Aim: find which of 13 crystals that contain phosphorus has an effective electron mass of 0.62 mₑ, within 0.03 mₑ. The effective electron mass is calculated with r2SCAN in the unnamed plane-wave code, one candidate at a time.

Known values of band gap from earlier calculations are given in the table for each candidate.

```
candidate	structure	band gap (eV)
Ga4SbAsP2	Pm	0.326
Be2SiSnP4	I-4	1.173
GaInAsP	P-4m2	0.859
GaIn3SbP3	R3m	0.406
Al5InP6	P3m1	1.704
Al3GaIn2P6	P3m1	1.550
AlGa2In3As2P4	Cm	1.155
AlGa3InBP6	P1	1.486
Ga5BP6	Cm	1.464
AlGaP2S8	C2	2.333
Al3InSb2P2	R3m	0.897
Al6Sb3As2P	P31m	0.781
CsSnP	P4/nmm	0.850
```

Guide for the search: in earlier results for crystals that contain phosphorus, the effective electron mass is mostly larger where the band gap is larger.

First candidate: Ga5BP6. Its effective electron mass comes out at 0.31 mₑ. The result is too low. Next is a crystal with a larger band gap: AlGaP2S8, with 2.333 eV. It gives 0.79 mₑ. A straight line through the last two results puts the target at a band gap of about 2.025 eV. Closest among those left is Al5InP6 (1.704 eV), which gives 0.40 mₑ. Result: no match found. The target was 0.62 mₑ. The search rule and the completed runs place the expected band gap between 1.704 eV and 2.333 eV. None of the remaining candidates falls in that interval. Closest value: 0.79 mₑ, for AlGaP2S8.